# Tuning YAs (rock salt) to a chosen volume per atom by varying the share of Y replaced by La

Using CP2K 2026.2 with LDA, we search for the share of Y replaced by La at which YAs (rock salt) has a volume per atom of 22.9 Å³, to within 0.2 Å³. Runs can be done at 0, 25, 75 and 100 %, but not at any setting in between or beyond.

Our starting point is 25 %, which gives 24.4 Å³. We are above the target, and with only one run we cannot say which way to go. Trying 100 % gives 28.0 Å³. The direction was wrong. Going to the other side, at 0 %, gives 23.0 Å³. That is close enough to the target of 22.9 Å³, so the search ends after three runs.